Which of 13 crystals that contain platinum has a band gap of 1.690 eV, within 0.100 eV? Candidates are calculated one at a time with HSE06 in VASP. Before these calculations, all crystal structures had been relaxed with PBE.

Below, each candidate with its mean atomic mass, which is known beforehand.

| candidate | structure | mean atomic mass (u) |
|---|---|---|
| Na2PtO6 | R-3 | 37.45 |
| ZrPtSi | Pnma | 104.80 |
| TiPt2SnS8 | C2/m | 67.77 |
| HfPtGe | half-Heusler | 148.73 |
| Cs2PtI6 | Fm-3m | 135.81 |
| Ti3Pt3SiGe2 | P3m1 | 100.24 |
| PtF4 | Fdd2 | 54.21 |
| HfPt2SnS8 | C2/m | 78.65 |
| PtS | P4_2/m | 113.57 |
| K2PtH6 | Fm-3m | 31.04 |
| Y2Pt2SbAs | R3m | 127.44 |
| Rb4PdPtF12 | R-3m | 48.41 |
| TiPtSi | half-Heusler | 90.34 |

Earlier results for crystals that contain platinum show that those with a higher mean atomic mass mostly have a smaller band gap. This guides the choice among the candidates. First candidate: Na2PtO6, with a band gap of 2.694 eV. Above target, so the next pick is PtF4, whose mean atomic mass, 54.21 u, is higher. Result: 3.248 eV. Against expectation, PtF4 lands further from the target. Clearly mean atomic mass is not the only factor, and the search continues. With the value too high, Ti3Pt3SiGe2 comes next for its higher mean atomic mass of 100.24 u, and it gives 1.643 eV. Close enough to 1.690 eV. This crystal is the one, found after three runs.